**Screening crystals of space group C2/m by shear modulus**

Using PET-MAD-S 1.6 in UPET, we calculate the shear modulus of candidates from a set of 11 crystals of space group C2/m, one at a time, until one lies within 6 GPa of 152 GPa. The table below lists the volume per atom of each candidate, taken from earlier calculations.

| candidate | volume per atom (Å³) |
|---|---|
| Nb2W3 | 16.74 |
| HfW3N4 | 10.48 |
| TaW3Si8 | 13.57 |
| Ge7Se5S2 | 21.90 |
| Cd6Te3Se2S | 25.01 |
| HfMo2N3 | 10.68 |
| Hf2Ta3C5 | 11.58 |
| TiWSi4 | 13.58 |
| TaWSi4 | 13.82 |
| NbMo3N4 | 10.22 |
| Hf3Ta2NbC6 | 11.72 |

Earlier results for crystals of space group C2/m show that those with a larger volume per atom mostly have a lower shear modulus. We use this to guide the choice. We start with Nb2W3, which gives 82 GPa. The value is below the target, so we go to a smaller volume per atom. HfMo2N3, with 10.68 Å³, gives 168 GPa. Fitting a straight line to the last two results gives a volume per atom of about 11.81 Å³. The best match left is Hf3Ta2NbC6 (11.72 Å³), which comes out at 162 GPa. A linear estimate from the last two results points to a volume per atom of roughly 13.45 Å³. The closest candidate left is TaW3Si8, at 13.57 Å³, which gives 166 GPa. The result for TaW3Si8 breaks the rule of thumb, a reminder that the volume per atom is not the only factor. The search continues. To bring the result down, we choose TaWSi4, whose volume per atom of 13.82 Å³ is larger. Its result is 150 GPa. With this result, the crystal we were after has been found.